Tuning the volume per atom of SnSiO4 (C2) by strain along [010] under uniaxial stress

This search determines the strain along [010] under uniaxial stress that gives SnSiO4 (C2) a volume per atom of 18.58 Å³ within 0.01 Å³. Each run is a PBE calculation in VASP 6.6.1. The available settings are limited to 0, +0.5, +1 and +1.5 %.

The search begins at 0 %, which gives 18.42 Å³.
The next run uses +1 % and gives 18.53 Å³. It was chosen because the value so far is too low and stretching a crystal usually gives it more volume.
Fitting a straight line to the last two results puts the target near +1.45 %. The run is made at +1.5 %, the nearest available setting, giving 18.58 Å³.
This run is within the tolerance. No further settings are tried.